Among 9 crystals of space group Pmmn that contain oxygen, which reaches a band gap of 2.31 eV to within 0.09 eV? Quantum ESPRESSO calculations with PBEsol, one candidate at a time, will tell.

Earlier calculations give the following volumes per atom for the candidates.

```
candidate,volume per atom (Å³)
ZrHfO4,10.990
Nb2O5,13.906
HfTiO4,10.301
BaFe2S2O,19.674
HfSnO4,11.198
BaSrO4,14.957
HfGeO4,10.446
CaFe2S2O,16.495
SrFe2S2O,18.100
```

In earlier results for crystals of space group Pmmn that contain oxygen, volumes per atom and band gaps mostly move in opposite directions: a larger volume per atom, a smaller band gap. The selection follows this trend.

The first candidate is Nb2O5, with a band gap of 2.15 eV. The result is below the target. We move to a smaller volume per atom and take HfSnO4 (11.198 Å³), which gives 1.91 eV. With HfSnO4 the result moved the wrong way, which shows that the volume per atom does not account for everything. Since that is too low, HfTiO4, with a smaller volume per atom of 10.301 Å³, is next. Result: 2.27 eV. This crystal is the one sought, and the search ends here.